I looked for a crystal among 13 crystals of three elements with an effective electron mass of 0.199 mₑ, give or take 0.020 mₑ. Each candidate was calculated in turn with rSCAN in GPAW.

From earlier calculations I have the minimum direct gap for every candidate:

| candidate | structure | minimum direct gap (eV) |
|---|---|---|
| Ga2AsP | Cm | 1.534 |
| KLuS2 | R-3m | 3.574 |
| LuGaO3 | cubic perovskite | 4.331 |
| MgZn2Se3 | P3m1 | 2.095 |
| MgZn2S3 | P3m1 | 2.902 |
| Li2GeS3 | Cmc2_1 | 2.973 |
| YGaO3 | P6_3/mmc | 3.357 |
| AgPO3 | R3m | 2.013 |
| ScAlN2 | P-6m2 | 2.357 |
| HfRhBi | half-Heusler | 0.593 |
| Li7AgO4 | P-43m | 3.011 |
| Zn3Te2Se | P3m1 | 1.096 |
| LaTaO4 | P-4m2 | 3.067 |

In earlier results for crystals of three elements, the effective electron mass is mostly larger when the minimum direct gap is larger. This trend guides the choice.

I started with LaTaO4, which gives 0.850 mₑ.

Above the target, so I went to a smaller minimum direct gap. HfRhBi (0.593 eV) gives 0.193 mₑ.

That is close enough to 0.199 mₑ, so the search ends with this crystal.